## Finding the biaxial strain in the (001) plane at which CrCoNi2B4 (Pm) has the wanted strain normal to the plane

The question for CrCoNi2B4 (Pm) is at which biaxial strain in the (001) plane its strain normal to the plane reaches -0.863 %, within 0.200 %. We answer it with MACE-MPA-0 calculations in MACE. The calculations can be done at -1.5, -0.75, +0.75 and +1.5 % and at no other settings.

A first run at -1.5 % yields 1.728 %. Our current value was too high. Physics helps here: a crystal that is stretched in a plane usually gets thinner across it. That fixes the side of the next setting, -0.75 %, and the run there gave 0.851 %. Drawing a straight line through the last two results puts the target at roughly +0.72 %. The next run was therefore at +0.75 %, the nearest available setting, and gives -0.832 %. This lies close enough to the target value of -0.863 %, so no further runs are needed.